For NiS2 (Pa-3), the biaxial strain in the (001) plane giving a volume per atom of 13.77 Å³ within 0.02 Å³ is located with LDA calculations in CP2K. The accessible settings are limited to -1, 0, +1 and +2 %.

The first run, at 0 %, gives 13.62 Å³.

Because stretching a crystal usually gives it more volume, a value that is too low calls for +1 %. This gives 13.76 Å³.

The target of 13.77 Å³ is thus met within tolerance, after two runs.